TiSiC2 (P3m1): setting mean nearest-neighbour distance by biaxial strain in the (11-20) plane

TiSiC2 (P3m1): the biaxial strain in the (11-20) plane that gives a mean nearest-neighbour distance of 1.9250 Å within 0.0008 Å is sought. Each run uses PBEsol in GPAW. We can compute at -1.5, -1, -0.5 and 0 %, and at no setting in between.

At −1 % the result is 1.9199 Å.
As stretching a crystal usually moves its atoms apart, a value that is too low calls for a step toward −0.5 %. That run gives 1.9253 Å.
This is within tolerance of the target, so the search ends.
For exactly 1.9250 Å, interpolation gives about −0.528 %.